## Matching a set density of states near the Fermi level within a group of crystals that contain niobium

Calculations with PBEsol in the unnamed plane-wave code search 11 crystals that contain niobium for a density of states near the Fermi level of 0.332 states/eV per atom, within 0.030 states/eV per atom. One candidate is calculated at a time.

The table below gives the known mean atomic mass of every candidate.

```
candidate  structure  mean atomic mass (u)
ZrNb2WN4        P3m1                    65
Ba2TiNbO6     P4/mmm                    51
NbWC2           Imm2                    75
NbCo6W         P-6m2                    79
NbWO4          I-4m2                    57
NbIrRu2       P4/mmm                   122
Nb2Co3Mo        R-3m                    76
HfNb2CN2       P-3m1                    67
Nb2V2CN3        P4mm                    43
NbMo3           Cmmm                    95
NbVB            P3m1                    52
```

Among crystals that contain niobium, a higher mean atomic mass mostly goes with a higher density of states near the Fermi level, according to earlier results. The search made use of this.

The first calculation, for NbCo6W, gives 0.952 states/eV per atom. The value is too high. The search moves to a lower mean atomic mass. Ba2TiNbO6, with 51 u, gives 0.198 states/eV per atom. A straight line through the last two results puts the target at a mean atomic mass of about 56 u. Of the remaining candidates, NbWO4 comes nearest, with 57 u. It gives 0.234 states/eV per atom. From the last two results, a linear estimate gives a mean atomic mass of about 73 u. The next candidate is NbWC2, with 75 u. It gives 0.564 states/eV per atom. A linear estimate from the last two results gives a mean atomic mass of about 62 u. The closest remaining crystal is ZrNb2WN4, at 65 u. Its result is 0.402 states/eV per atom. Of the values computed in five runs, the one for ZrNb2WN4 (0.402 states/eV per atom) came closest. By those results and the search rule, the wanted crystal should have a mean atomic mass between 57 u and 65 u. No untried candidate falls there, so the search ends without a result.